This entry tracks the search for the thickness of a film with (001) faces that brings the work function of NbWSi4 (I4_1/amd) to 4.282 eV, within 0.002 eV, using PBE calculations in GPAW 26.7.0. All geometries were relaxed with PBEsol first, and the values here were calculated on those. Runs exist for 4, 8, 12 and 16 Å and for no other settings.

At 16 Å, the first result is 4.263 eV. At the end of the range, the first run gave a value that is too low. That leaves settings on one side only. Next is 8 Å, which gives 4.289 eV. The target lies between the results at 8 Å and 16 Å, so the next run is at 12 Å, in between. It gives 4.283 eV. It is within the tolerance, so the search is done after three runs.